Determination of the biaxial strain in the (0001) plane that sets the mean nearest-neighbour distance of ZrV5CN5 (P3m1)

Target: a mean nearest-neighbour distance of 2.0633 Å for ZrV5CN5 (P3m1), within 0.0010 Å. Variable: biaxial strain in the (0001) plane. Method: PBEsol in VASP. Only the settings -1, 0, +1 and +2 % are accessible to the calculations.

The search starts at 0 %, which gives 2.0533 Å. +2 % is chosen next because the value so far is too low and stretching a crystal usually moves its atoms apart. It gives 2.0726 Å. A straight line through the last two runs reaches the target at about +1.0 %. The nearest available setting is +1 %, which gives 2.0629 Å. The value is within the tolerance. The search ends.